### Matching a wanted transverse speed of sound within crystals of two elements

Which of 12 crystals of two elements has a transverse speed of sound of 4.3 km/s, within 0.2 km/s? To find out, I calculated the transverse speed of sound with LDA in Quantum ESPRESSO for one candidate after another.

The table below lists the volume per atom of each candidate, taken from earlier calculations.

| candidate | structure | volume per atom (Å³) |
|---|---|---|
| RhIr | P4/mmm | 13.6 |
| AlCo | CsCl type | 10.9 |
| NaF | rock salt | 11.6 |
| FeSi | CsCl type | 9.9 |
| AlRh | CsCl type | 12.8 |
| KCl | CsCl type | 23.8 |
| LiPb | CsCl type | 20.6 |
| ZrB2 | P6/mmm | 9.9 |
| BP | zinc blende | 11.3 |
| ScAs | rock salt | 19.2 |
| AlIr | CsCl type | 13.1 |
| AlNi | CsCl type | 11.4 |

Earlier results show that, among crystals of two elements, a larger volume per atom mostly goes with a lower transverse speed of sound. This guided which candidate I tried next. The search began with ScAs, which gave a transverse speed of sound of 3.4 km/s. Since the result was too low, the next candidate needed a smaller volume per atom. I chose RhIr, with 13.6 Å³, and got 3.5 km/s. To bring the value up, I turned to a crystal with a smaller volume per atom. That was AlNi, at 11.4 Å³, which gave 3.6 km/s. The value lies below the target, so I went on to FeSi, whose volume per atom is smaller (9.9 Å³). It gave 4.3 km/s. This crystal is the one I was looking for, so the search ends here.